The target is a lattice parameter a of 10.543 Å for Y2Hf2O7 (Fd-3m). A deviation of up to 0.004 Å is acceptable. We change the share of Hf replaced by Zr and calculate with SevenNet-l3i5 in SevenNet. Only the following settings can be chosen for a run: 0, 25, 50, 75 and 100 %.

We begin at 75 %. The first run gives 10.586 Å. This value is too high. One run does not tell us which way to go. So we make a second run at 25 %, which gives 10.545 Å. We have hit the target within the tolerance. The search is over.